The question was which of 11 crystals with the cubic perovskite structure has an effective electron mass of 0.274 mₑ, within 0.020 mₑ. I calculated the effective electron mass one candidate at a time with TPSS in VASP 6.6.1. The table below collects the minimum direct gap of the candidates from earlier calculations.

| candidate | minimum direct gap (eV) |
|---|---|
| NaGeI3 | 0.5 |
| KPbF3 | 3.2 |
| YAlO3 | 3.5 |
| CsSrI3 | 4.3 |
| LuYO3 | 1.0 |
| HfPbO3 | 2.5 |
| YBO3 | 3.7 |
| PbZrO3 | 2.4 |
| BaZrO3 | 3.5 |
| KGeI3 | 0.6 |
| RbGeI3 | 0.6 |

For crystals with the cubic perovskite structure, previous results suggest that the minimum direct gap and the effective electron mass mostly rise together. Candidates with a larger minimum direct gap should therefore have a larger effective electron mass, and I chose on that basis.

Starting with BaZrO3, I got an effective electron mass of 0.497 mₑ.

To bring the value down, I chose PbZrO3, with a smaller minimum direct gap of 2.4 eV, and it gave 0.268 mₑ.

That matches the target of 0.274 mₑ, so the search among the crystals ended here after two runs.